The question here is which number of layers gives ZrS2 (CdI2 type) a minimum direct gap of 1.65 eV, within 0.01 eV. I calculated it with PBE+D3(BJ) in VASP. I have 1, 2, 3 and 5 layers to choose from when setting up runs, and nothing in between.

At 5 layers the result is 1.52 eV. Since the starting setting was already an extreme one and the result was too low, I could only move in one direction. The next run, with 3 layers, gives 1.63 eV.

Not far enough yet, so the next run is further along at 1 layer, which gives 1.69 eV. The runs at 1 layer and 3 layers bracket the target. At 2 layers, which lies between them, the result is 1.65 eV. This lies within the tolerance, which ends the search after four runs.

For reference, I have collected all of these runs below in the order I ran them.

\begin{tabular}{lr}
\hline
layers & minimum direct gap (eV) \\
\hline
5 & 1.52 \\
3 & 1.63 \\
1 & 1.69 \\
2 & 1.65 \\
\hline
\end{tabular}